Which biaxial strain in the (001) plane gives Hf4Ni7Ge6 (Im-3m) the wanted volume per atom

The aim was to find the biaxial strain in the (001) plane at which the volume per atom of Hf4Ni7Ge6 (Im-3m) reached 14.15 Å³, within 0.03 Å³. Calculations with r2SCAN in VASP were used. Runs were possible only at 0, +1.5, +3 and +4.5 %.

A first calculation at +3 % returned 14.58 Å³.

The value so far was too high. Since stretching a crystal usually gives it more volume, the next run used 0 %, which gave 14.17 Å³.

This was close enough to 14.15 Å³ to end the search. In total it took two runs.